The aim is to find which of 11 crystals that contain yttrium has a maximum zone-centre phonon frequency without LO shift of 456.2 cm⁻¹, within 20.0 cm⁻¹, calculating one candidate at a time with PBE in VASP.

Each candidate's mean nearest-neighbour distance, taken from earlier calculations, appears in the following table.

```
candidate	structure	mean nearest-neighbour distance (Å)
YSc2InN4	P4mm	2.25
Y2O3	P-3m1	2.28
YPbPS	P4/mmm	2.91
LuY2Ni3Sb3	P3m1	2.72
YGa2N3	P-3m1	2.23
LuYSe2F2	R-3m	2.58
YF3	ReO3 type	2.19
Y2Pt2SbP	R3m	2.73
LaYAl2O6	I-42m	2.01
Y2Hf2O7	Fd-3m	2.13
Y2Te2S	P-6m2	2.91
```

For crystals that contain yttrium, earlier results indicate that maximum zone-centre phonon frequency without LO shift mostly falls where mean nearest-neighbour distance is larger. The search uses this to pick candidates.

Starting with YPbPS, the calculation gives 198.9 cm⁻¹. Too low. Next is LuYSe2F2, whose mean nearest-neighbour distance of 2.58 Å is smaller, with a result of 415.6 cm⁻¹. The value lies below the target. A candidate with a smaller mean nearest-neighbour distance is needed. Y2O3, at 2.28 Å, gives 484.6 cm⁻¹. Closest so far is Y2O3, at 484.6 cm⁻¹. Based on the results and the search rule, the wanted mean nearest-neighbour distance lies between 2.28 Å and 2.58 Å, but none of the candidates still untried falls there. The search is therefore closed without a match.